Finding the pressure for a target density in Ti2SiPbO8 (P3m1)

At which pressure does the density of Ti2SiPbO8 (P3m1) come to 2.692 g/cm³, within 0.005 g/cm³? This is answered with calculations in the unnamed code, using r2SCAN. The available settings are limited to 0, 1, 2, 3 and 4 GPa.

The first setting tried is 0 GPa. The calculation gives 2.628 g/cm³. The last value was too low. It is known that pressure raises the density. We therefore try 1 GPa. With this setting the result is 2.655 g/cm³. By a linear estimate, the target lies at about 2.4 GPa. We take the nearest available setting, 2 GPa. The result is 2.681 g/cm³. The direction was right, but the step was too short. We go further, to 3 GPa. This gives 2.706 g/cm³. The search ends without a match. The target 2.692 g/cm³ falls between the results of the neighbouring settings 2 GPa and 3 GPa. Neither lies within the tolerance. The best of the two is 2 GPa, at 2.681 g/cm³. Interpolating linearly, the target would be reached near 2.4 GPa.